## Searching over the biaxial strain in the (001) plane for a target density in PdSe (P4_2/m)

Here the aim is to adjust the biaxial strain in the (001) plane until the density of PdSe (P4_2/m) comes within 0.02 g/cm³ of 7.18 g/cm³. Each run is a calculation with PBE in CP2K 2026.2. The available settings are limited to -3, -1.5, 0, +1.5 and +3 %, and the answer must be sought among these.

We begin at 0 % and obtain 7.40 g/cm³.

The value so far is too high. We know that stretching a crystal usually lowers its density, so the next setting to try is +3 %. It gives 7.19 g/cm³. This is within the tolerance of the target, so the search ends here after two runs.